The aim is to find the share of Ga replaced by Al at which the band gap of Ga2InAs3 (I-4m2) reaches 0.84 eV, within 0.04 eV. Calculations with PBEsol in SIESTA are used to answer this. Calculations are available only at 25, 50, 75 and 100 %, so the question can be answered only for these settings.

The search begins at 25 %, where the result is 0.30 eV.

Because the opening run at the extreme end of the range already produced a value below the target, the search could move in one direction only. At 75 % the result was 0.82 eV.

The result is close enough to the target value of 0.84 eV, so the search ends after two runs.